This search varies the biaxial strain in the (0001) plane for Li3In2 (R-3m). The target is an in-plane stress of -1.1 GPa, give or take 0.1 GPa. The calculations use PBEsol in SIESTA. The settings available for runs are -1, -0.5, +0.5 and +1 %, and no others.

We start at +1 %. The result is 1.0 GPa. The current value is too high. The next setting follows from physics, because more stretching needs more tensile stress. We choose +0.5 %. It yields 0.5 GPa. A straight line through the two latest points suggests -1.10 %. Running at -1 %, as close as the settings allow, gives -1.1 GPa. This result meets the target. The search stops after three runs.